At which biaxial strain in the (001) plane does the density of states near the Fermi level of Co2B (I4/mcm) come to 1.263 states/eV per atom, within 0.020 states/eV per atom? This is answered with PBE in Quantum ESPRESSO 7.5. Values can be obtained at -1.5, 0, +1.5 and +3 %, but not in between.

The first run, at 0 %, gives 1.016 states/eV per atom.

This lies below the target. To find the direction, a second run is made at +3 %. The result is 1.258 states/eV per atom. With this, the target is reached. Two runs were needed in total.